### The ionisation energy of single layers: a targeted search

Which of 10 single layers has an ionisation energy of 4.09 eV, within 0.06 eV? We answer this by calculating one candidate at a time with PBE+D4 in VASP.

We begin from values obtained in earlier calculations. The band gap of each candidate is shown below.

```json
[
  {"candidate": "Sb2S3", "band gap (eV)": 0.8},
  {"candidate": "GaTe", "band gap (eV)": 1.6},
  {"candidate": "Sb2TeSe2", "band gap (eV)": 0.8},
  {"candidate": "InSe", "band gap (eV)": 1.6},
  {"candidate": "InTe", "band gap (eV)": 1.6},
  {"candidate": "P", "band gap (eV)": 0.7},
  {"candidate": "As", "band gap (eV)": 0.3},
  {"candidate": "InS", "band gap (eV)": 1.9},
  {"candidate": "Bi2Se3", "band gap (eV)": 0.9},
  {"candidate": "BiClO", "band gap (eV)": 2.8}
]
```

For single layers, earlier results indicate that the ionisation energy is mostly higher when the band gap is larger. The next candidate is chosen with this in mind.

1. The first calculation, for P, gives 4.90 eV.
2. The result is above the target. We therefore choose a candidate with a smaller band gap, namely As (0.3 eV), and obtain 4.09 eV.

Hence this crystal is the one we set out to find, and the search ends.